Volume per atom of In4Te2SeS (P3m1) as a function of biaxial strain in the (0001) plane

For In4Te2SeS (P3m1), the biaxial strain in the (0001) plane is sought at which the volume per atom equals 31.790 Å³ to within 0.090 Å³. The runs are done with SevenNet-l3i5+D3(BJ) in SevenNet 0.13.0. Runs are available only at -4.5, -3, -1.5 and 0 %.

The search starts at 0 %, which gives 31.947 Å³. So far the value was too high. The next setting, -3 %, lies on the side indicated by the fact that stretching a crystal usually gives it more volume. Its result was 31.075 Å³.

The target lies between the results at -3 % and 0 %, so the next run is at -1.5 %. It gives 31.508 Å³. Settings -1.5 % and 0 % are neighbours, and the target of 31.790 Å³ lies between their results. Neither result falls within the tolerance. The closest is 0 %, with 31.947 Å³. A linear interpolation between the two reaches the target at about -0.5 %.